For 10 crystals of space group P6/mmm, the question is which one reaches a density of 4.218 g/cm³ within 0.070 g/cm³. One candidate after another is calculated with PBE, using VASP.

The table below gives the mean atomic mass of each candidate, which is available in advance.

| candidate | mean atomic mass (u) |
|---|---|
| Na2Ta | 75.6 |
| Sc3ZrF2 | 44.0 |
| Zr2TiS4 | 51.2 |
| ZnSb2O | 81.2 |
| Rb3TaP2 | 83.2 |
| ScSiS4 | 33.5 |
| Ba3Ir | 151.1 |
| CaPtCl4 | 62.8 |
| CaSb4 | 105.4 |
| ScGa3Te | 76.3 |

For crystals of space group P6/mmm, earlier results indicate that the density is mostly higher where the mean atomic mass is higher. This trend guides the choice.

1. The first candidate is Na2Ta, with a calculated density of 5.746 g/cm³.
2. The value is above the target. Moving to a lower mean atomic mass, the search turns to Sc3ZrF2 (44.0 u), which gives 4.215 g/cm³.

With this value inside the tolerance, the search is complete after two runs.